For 8 sheets that contain hafnium, the task is to find one whose ionisation energy equals 5.94 eV within 0.04 eV, by calculating the ionisation energy of single candidates in VASP 6.6.1 with PBE+D3(BJ). Values of band gap from earlier calculations are given for all candidates in the following table.

| candidate | form | band gap (eV) |
|---|---|---|
| ZrHf3N4Cl4 | 2 layers | 2.14 |
| HfPt2Se6 | 2 layers | 0.57 |
| ZrHfSnSe6 | 2 layers | 0.31 |
| Hf3TiS8 | 3 layers | 0.59 |
| Hf4Se5S3 | 2 layers | 0.54 |
| Hf2SnS6 | single layer | 1.08 |
| HfS3 | 3 layers | 1.03 |
| Hf2SeS3 | 2 layers | 0.77 |

Among sheets that contain hafnium, a larger band gap has mostly been found together with a higher ionisation energy in earlier results, and the search is guided accordingly.

1. Hf2SnS6 was calculated first and yielded 6.52 eV.
2. To bring the value down, the search moved to a smaller band gap: ZrHfSnSe6, with 0.31 eV, gave 5.70 eV.
3. Joining the last two results by a straight line, the target corresponds to a band gap of approximately 0.54 eV. The calculation for Hf4Se5S3, the nearest remaining candidate at 0.54 eV, gave 5.61 eV.
4. Contrary to expectation, Hf4Se5S3 gave a result further from the target, so the band gap cannot serve as the sole guide. Further candidates are considered. To bring the value up, the next pick had a larger band gap. It was Hf2SeS3, whose band gap was 0.77 eV, and the result was 5.92 eV.

The target of 5.94 eV is thereby met within the tolerance, and this crystal is identified as the one sought.